# Finding the strain along [1-100] under uniaxial stress that gives Bi2TeSe (P3m1) a set density

At which strain along [1-100] under uniaxial stress does the density of Bi2TeSe (P3m1) reach 8.349 g/cm³, within 0.008 g/cm³? PBE+D3(BJ) calculations in GPAW 26.7.0 answer this. You can run the calculation at -4.5, -3, -1.5 and 0 %, but at no other setting.

The run at 0 % comes first and returns 8.333 g/cm³.

The current result is too low. Because stretching a crystal usually lowers its density, the step goes to -1.5 %. It gives 8.372 g/cm³. The target 8.349 g/cm³ is bracketed by the neighbouring settings -1.5 % and 0 %, but neither result is close enough, so the search stops without a hit. 0 % is closest at 8.333 g/cm³. Interpolating linearly yields about -0.6 %.